Setting the lattice parameter b of Ti2FeSe2S2 (C2/m) through the pressure

We want to know at which pressure the lattice parameter b of Ti2FeSe2S2 (C2/m) comes to 3.21 Å, give or take 0.01 Å. The calculations were done with PBEsol in VASP. Keep in mind that we can run it at 0, 5, 10 and 20 GPa, and at no other setting.

I started at 0 GPa, which gave 3.37 Å. Up to now the value is too high. It is known that pressure usually shortens the lattice parameters. Following that, the search moves on to 5 GPa, where the result is 3.32 Å. Drawing a straight line through the last two results puts the target at roughly 16.0 GPa. The closest setting I could use was 20 GPa, and it gave 3.21 Å. That meets the target within the tolerance, so there was no need to go further. In all, the search used three runs.

I have collected all of these runs in the table below, kept in the order in which they were made.

| pressure (GPa) | b (Å) |
|---|---|
| 0 | 3.37 |
| 5 | 3.32 |
| 20 | 3.21 |